The aim here is to find the strain along [001] under uniaxial stress at which the maximum zone-centre phonon frequency without LO shift of TiSi (Cmmm) reaches 358.1 cm⁻¹, within 0.7 cm⁻¹. Calculations with PBE in GPAW 26.7.0 provide the answer. Because runs can only be performed at -2.4, -1.6, -0.8 and 0 %, the question comes down to choosing among these settings.

Starting at 0 %, the calculation returns 353.6 cm⁻¹.

Since the opening run was already at an extreme setting and fell short, the search could only move in one direction from there. It turned next to -1.6 %, which yields 363.0 cm⁻¹.

A linear estimate from the last two runs points to roughly -0.77 %, so the next run uses the nearest available setting, -0.8 %, and yields 358.4 cm⁻¹.

This result is close enough to the target of 358.1 cm⁻¹, and the search stops.